PBE calculations in SIESTA are used to find the pressure at which NbW (Cmmm) has a lattice parameter c of 4.556 Å, to within 0.003 Å. The available settings are 0, 3, 6, 9 and 12 GPa, and no runs can be made at other values.

First run at 12 GPa: 4.538 Å. So far the result is too low. Because pressure usually shortens the lattice parameters, the search moves to 9 GPa. The result there is 4.554 Å. The search ends at 9 GPa. Value 4.554 Å, target 4.556 Å, two runs in total.